Goal: a volume per atom of 18.197 Å³ (tolerance 0.020 Å³) for KMgScN2 (P-4m2), by adjusting the strain along [001] under uniaxial stress. Method: PET-OMAD-S+D3(BJ) in UPET. My runs are restricted to a fixed set of settings, namely 0, +0.8, +1.6 and +2.4 %.

I started at 0 % and obtained 18.082 Å³. So far the result is too low. It is known that stretching a crystal usually gives it more volume. On that basis I continued with +0.8 %, which gave 18.198 Å³. The result lies within the tolerance of the target, so no further runs are needed. Interpolating between the runs, exactly 18.197 Å³ would be reached at about +0.793 %.